Target: a density of 6.4 g/cm³, within 0.1 g/cm³. The candidates are 11 crystals of space group P3m1. We run rVV10 calculations in the unnamed plane-wave code, one crystal after another. Known values of mean atomic mass for the candidates:

| candidate | mean atomic mass (u) |
|---|---|
| NbSi4Ge2C3 | 38.65 |
| Y3GeSbS7 | 57.13 |
| Zr3WSe6S2 | 82.95 |
| HfTeS | 112.72 |
| W4Te7Se | 142.29 |
| NbSi3Ge2C2 | 43.31 |
| GeBiSb3Se7 | 99.97 |
| GaAuSb2Te5 | 127.58 |
| ZrSeS | 67.42 |
| GeSnSe2S2 | 68.90 |
| GeBiSb3S7 | 72.61 |

We pick candidates using earlier results for crystals of space group P3m1. In that group, mean atomic masses and densities mostly rise together.

The first candidate is NbSi4Ge2C3. Its density comes out as 4.4 g/cm³.

This is too low. So we pick a crystal with a higher mean atomic mass: Zr3WSe6S2, at 82.95 u. It gives 5.7 g/cm³.

Drawing a straight line through the last two results gives a mean atomic mass of about 106.80 u. We pick HfTeS, whose mean atomic mass of 112.72 u is closest. It gives 7.0 g/cm³.

From a linear estimate, the target sits at a mean atomic mass of about 98.98 u. GeBiSb3Se7 (99.97 u) is the closest candidate left. We get 6.0 g/cm³.

The search has stopped without a match. Going by the results so far and the search rule, the wanted crystal should have a mean atomic mass between 99.97 u and 112.72 u. None of the untried candidates falls in that range. The closest result was GeBiSb3Se7's, at 6.0 g/cm³.